Here we have 11 crystals of space group C2/m. We want one whose longitudinal speed of sound is 3.861 km/s, give or take 0.100 km/s. The runs use r2SCAN in the unnamed code, one candidate at a time.

For each candidate we already know the mean atomic mass:

```
candidate    mean atomic mass (u)
GeSn3O8                        46
ZnSnO3                         46
Al2NiS4                        34
Ti2Co3PtIr2                   107
V2NiS4                         41
CaMg2Hg3O6                     66
GeSn2Te4                      117
TaAg5                         120
V2Cd2O7                        40
Li3Ag5O4                       52
MgTa2O6                        54
```

For crystals of space group C2/m, earlier results link mean atomic mass and longitudinal speed of sound. Where the mean atomic mass is higher, the longitudinal speed of sound is mostly lower. This helps us pick candidates.

We start with Ti2Co3PtIr2. The result is 5.939 km/s.

Too high. We need a higher mean atomic mass, so we take TaAg5 (120 u). It gives 3.926 km/s.

With this crystal the search is complete.